Adjusting pressure to set the lattice parameter c of HfWO5 (I4mm)

The aim is to find the pressure at which the lattice parameter c of HfWO5 (I4mm) equals 9.445 Å to within 0.020 Å. Calculations were performed with PBE in SIESTA 5.4.2. Within this data set, the setting takes the values 0, 1.5, 3, 4.5 and 6 GPa only.

A first run was made at 6 GPa. It gives 9.260 Å.

Because pressure usually shortens the lattice parameters and the present value is too low, setting 3 GPa was taken next. It gave 9.454 Å. The result agrees with the target of 9.445 Å within the tolerance, so no further runs were made.